Using PET-OMat-S in UPET 0.3.1, we went through 11 crystals that contain germanium one candidate at a time, looking for one with a Debye temperature of 370.37 K, within 10.00 K. Earlier calculations give the volume per atom for every candidate, as summarised in the following table.

```
candidate,volume per atom (Å³)
CoIrSiGe (Pmm2),13.40
Co3NiSi3Ge (Pm),12.23
Si4Ge5Sn (R3m),23.38
Fe5GeB2 (I4/mcm),10.12
SiGe5N8 (R-3m),9.91
TiTaSiGe (Pm),15.78
Si3Ge3Sn2C2 (Cm),19.12
Si8GeSn3 (P1),23.97
Pd5PtSi2Ge (Amm2),14.96
ScGeBiTe4 (Cmme),32.06
Ni2Ru2Si3Ge (Pm),13.33
```

Among crystals that contain germanium, a larger volume per atom has mostly gone together with a lower Debye temperature in earlier results. This trend guides which candidate we try next.

For Si3Ge3Sn2C2, the first candidate, we obtain 399.04 K.

The result exceeds the target, which points to a larger volume per atom. We therefore take Si4Ge5Sn (23.38 Å³) and obtain 370.66 K.

That result lies within the tolerance, which makes this crystal the one sought. The search took two runs in total.